We look for the biaxial strain in the (0001) plane at which GaN (wurtzite) has a density of 5.746 g/cm³, within 0.020 g/cm³. The runs use r2SCAN in VASP. The set of settings for which results can be obtained is limited to 0, +1.2, +2.4 and +3.6 %.

A first calculation at 0 % returns 6.082 g/cm³. The current result is too high. It is known that stretching a crystal usually lowers its density. The search therefore moves to +2.4 %, which yields 5.864 g/cm³. A line through the last two points meets the target at about +3.7 %. The run at +3.6 %, the nearest setting, yields 5.759 g/cm³. The tolerance is met, so no further run is needed.

The complete sequence of runs is given in the following table.

\begin{tabular}{lr}
\hline
strain (\%) & density (g/cm³) \\
\hline
0 & 6.082 \\
2.4 & 5.864 \\
3.6 & 5.759 \\
\hline
\end{tabular}